Sequential PBEsol calculations in the unnamed code are used to identify, among 11 crystals of four elements, a crystal with a shear modulus of 91.71 GPa within 3.00 GPa.

From earlier calculations, the candidates have the following volumes per atom:

| candidate | structure | volume per atom (Å³) |
|---|---|---|
| Ga2In2Sb3As | Cm | 29.895 |
| ZrHf2Si3N8 | P1 | 11.564 |
| AlIn4As3P2 | I-4m2 | 25.898 |
| Bi4AsIO4 | C2/m | 19.535 |
| Zr2TiMoN4 | P3m1 | 10.907 |
| BaSrAsCl | P4/mmm | 31.563 |
| NbWSiC | Pmm2 | 13.381 |
| Ta2NbWMo2 | Cmm2 | 16.385 |
| Al2GaB2As5 | Imm2 | 18.771 |
| Al4CdAs4S | R3m | 23.123 |
| ZnAl2SiAs4 | I-42m | 22.071 |

For crystals of four elements, a lower shear modulus is mostly found together with a larger volume per atom, according to earlier results. Candidates are chosen accordingly.

Initial candidate: AlIn4As3P2, with 31.13 GPa.

The result is too low. Next is a crystal with a smaller volume per atom: NbWSiC, with 13.381 Å³. It gives 91.94 GPa.

As this result lies within tolerance of the target value, this crystal is the one sought.